For CaZrI2O2 (P4mm), the pressure is varied until the mean nearest-neighbour distance reaches 2.513 Å within 0.001 Å, with each run calculated by PBE+D3(BJ) in GPAW 26.7.0. The choice is limited to 0, 0.5, 1 and 2 GPa, because runs were possible only at these settings.

The search begins at 0 GPa, and the result there is 2.518 Å.

Up to this point the value was too high. It is known that pressure usually brings the atoms closer together, so the search moved to 0.5 GPa and obtained 2.514 Å. This is within the tolerance, so the search ended after two runs.